# Tuning the mean nearest-neighbour distance of MgAl2S4 (Pnma) by biaxial strain in the (010) plane

At which biaxial strain in the (010) plane does MgAl2S4 (Pnma) have a mean nearest-neighbour distance of 2.329 Å, within 0.001 Å? To be answered by PBEsol calculations in VASP. Runs are available only at 0, +0.75, +1.5 and +2.25 %.

The first calculation, at +0.75 %, gives 2.324 Å. Because stretching a crystal usually moves its atoms apart, a value that is too low calls for a step toward +2.25 %. Run at +2.25 %: 2.333 Å. From a linear fit to the last two runs, target near +1.58 %. Closest setting +1.5 % gives 2.328 Å. The result is close enough to 2.329 Å. Search ends.